At what biaxial strain in the (0001) plane does Si3Ge5 (P3m1) have a volume per atom of 23.311 Å³, within 0.070 Å³? This is determined by calculation, using PET-OMat-S in UPET 0.3.1. Runs are limited to -1.2, 0, +1.2 and +2.4 %, and no intermediate settings are available.

The initial run was made at 0 % and gave 22.425 Å³. The result stands too low, and stretching a crystal usually gives it more volume. On that basis +1.2 % is chosen next and gives 22.879 Å³. The last two runs, joined by a straight line, point to about +2.3 %. The run at +2.4 %, the nearest available, gives 23.339 Å³. This meets the target of 23.311 Å³ within tolerance. The search is complete after three runs.

For reference, all runs are tabulated below in chronological order.

| strain (%) | volume per atom (Å³) |
|---|---|
| 0 | 22.425 |
| 1.2 | 22.879 |
| 2.4 | 23.339 |